## Step by step: setting the band gap of Mg5ZnO6 (P2/m) with the strain along [001] under uniaxial stress

At which strain along [001] under uniaxial stress does the band gap of Mg5ZnO6 (P2/m) reach 4.35 eV? We allow a tolerance of 0.01 eV and find the answer with r2SCAN calculations in VASP 6.6.1. The atomic positions and cell shapes come from an earlier relaxation with PBE. We cannot choose any setting we like here. The only ones we can run are -3.6, -2.4, -1.2 and 0 %.

The search starts at 0 %, where the result is 4.17 eV. With -2.4 %, the next run gives 4.30 eV. We chose this setting because the first run, made at one end of the range, gave a value that was too low, which leaves only the settings on one side. A straight line through the last two runs reaches the target at about -3.3 %. The nearest setting available is -3.6 %, and it gives 4.35 eV. That result lies within the tolerance, and we can stop here. The search took three runs.